## GaN (wurtzite): setting elastic constant C13 by biaxial strain in the (0001) plane

At which biaxial strain in the (0001) plane does GaN (wurtzite) reach an elastic constant C13 of 81.1 GPa, within 0.9 GPa? Runs with PBEsol in Quantum ESPRESSO 7.5 answer this. The grid of settings is fixed at 0, +1, +2 and +3 %, so every run has to use one of these.

First run at 0 % gives 93.3 GPa.

Starting at an end of the range gave a value that was too high. That leaves settings on one side only. The next run uses +2 % and gives 80.7 GPa.

This is within tolerance of the target, so the search ends.

For exactly 81.1 GPa, interpolation gives about +1.94 %.